A crystal with a Fermi velocity of 2.830 ×10⁵ m/s, within 0.200 ×10⁵ m/s, was searched for among 9 crystals of the CsCl type that contain nickel. To this end, the Fermi velocity was computed with CP2K, using LDA, for one candidate at a time.

The mean nearest-neighbour distance of each candidate, as known from earlier calculations, is listed in the following table.

| candidate | mean nearest-neighbour distance (Å) |
|---|---|
| NiSn | 2.70 |
| MnNi | 2.45 |
| NiHg | 2.65 |
| ZnNi | 2.44 |
| InNi | 2.66 |
| FeNi | 2.41 |
| NiSi | 2.40 |
| NiCu | 2.39 |
| MgNi | 2.58 |

For crystals of the CsCl type that contain nickel, earlier results indicate that the Fermi velocity is mostly higher when the mean nearest-neighbour distance is larger. This relation was applied in selecting the candidates. The search was started with MnNi, giving 3.728 ×10⁵ m/s. As the value was too high, NiCu was taken next because of its smaller mean nearest-neighbour distance of 2.39 Å. A value of 1.978 ×10⁵ m/s was obtained. Fitting a straight line to the last two results pointed to a mean nearest-neighbour distance of about 2.42 Å. Next was FeNi, with 2.41 Å, the nearest available. Result: 2.696 ×10⁵ m/s. With this value, the crystal sought was found, and no further candidates were examined.